### Screening films that contain gallium for a specified ionisation energy

The question was which of 12 films that contain gallium has an ionisation energy of 4.71 eV, within 0.04 eV. The ionisation energy was calculated with PBE in GPAW, for one candidate at a time. Listed below is the mean nearest-neighbour distance of each candidate, taken from earlier calculations.

| candidate | crystal structure | film | mean nearest-neighbour distance (Å) |
|---|---|---|---|
| Ga2InBiAs2(11-20) | P3m1 | 8.6 Å | 2.591 |
| GaInSb2(11-20) | R3m | 6.8 Å | 2.731 |
| Ga3SbAs2(100) | I-4m2 | 8.4 Å | 2.519 |
| AlGa3Bi2As2(010) | Cm | 8.6 Å | 2.559 |
| Ga2BAs3(100) | Imm2 | 3.8 Å | 2.167 |
| GaCuSe2(110) | I-42d | 8.1 Å | 2.394 |
| Al2GaP3(100) | I-4m2 | 7.7 Å | 2.358 |
| AlGaS3(100) | C2/m | 15.1 Å | 2.332 |
| Ga5SbAs4(010) | Cm | 4.1 Å | 2.464 |
| Ga2AsN(110) | – | 8 Å, N at the surface | 2.132 |
| GaInBiAs(11-20) | R3m | 4.5 Å | 2.579 |
| GaInBiI(10-10) | P6_3mc | 13.2 Å | 2.961 |

For films that contain gallium, a larger mean nearest-neighbour distance has been found in earlier results to go mostly with a lower ionisation energy. The choice was guided by this.

The search was started with AlGa3Bi2As2(010), which gave 4.56 eV. Too low, so the search moved to a smaller mean nearest-neighbour distance, choosing Ga3SbAs2(100) at 2.519 Å. It gave 4.70 eV. The tolerance is met, so this is the crystal that was being looked for.